Problem: which of 9 films with (11-20) faces has an ionisation energy of 4.87 eV, within 0.02 eV? We calculate the ionisation energy one candidate at a time, with PBEsol in VASP. Earlier calculations provide one number per candidate, the band gap. The table shows them.

```
candidate           crystal structure   film  band gap (eV)
Al2BiAs(11-20)                   P3m1  4.2 Å           1.54
AlB2N3(11-20)                    P3m1  8.2 Å           2.26
Al3As2P(11-20)                   P3m1  7.9 Å           1.11
Al3Ga2Sb5(11-20)                  R3m  8.7 Å           0.58
Cd2Pb3Te4Se(11-20)               R-3m  4.4 Å           1.11
Al3Sb2As(11-20)                  P3m1  8.5 Å           0.73
MgCdTe2(11-20)                    R3m  6.9 Å           1.88
MgHgTe2(11-20)                    R3m  9.2 Å           1.30
BN(11-20)                    wurtzite  6.4 Å           3.54
```

Among films with (11-20) faces, a larger band gap mostly goes with a higher ionisation energy. This is known from earlier results. It helps us choose the next candidate.

1. The search begins with MgHgTe2(11-20), which gives 5.38 eV.
2. We are above the target. We therefore move to a smaller band gap. The candidate Al3Sb2As(11-20) has 0.73 eV and gives 5.01 eV.
3. Too high. Next comes Al3Ga2Sb5(11-20), with a smaller band gap of 0.58 eV. It yields 4.74 eV.

Consider the range that the search rule and the earlier results allow. The wanted band gap lies between 0.58 eV and 0.73 eV. We check the untried candidates against this range. None of them falls inside it. The best result remains 4.74 eV, obtained for Al3Ga2Sb5(11-20).